For Mg4ZrN4 (P-43m), the biaxial strain in the (001) plane is sought at which the volume per atom equals 13.59 Å³ within 0.01 Å³. All runs use PBE in VASP 6.6.1. Calculations are available only at the following settings: 0, +0.5, +1 and +1.5 %.

The first run, at 0 %, gives 13.41 Å³. At this point the value is too low. From physics, stretching a crystal usually gives it more volume, so +1 % comes next, with a result of 13.58 Å³. The search is complete after two runs, since the result lies within the tolerance.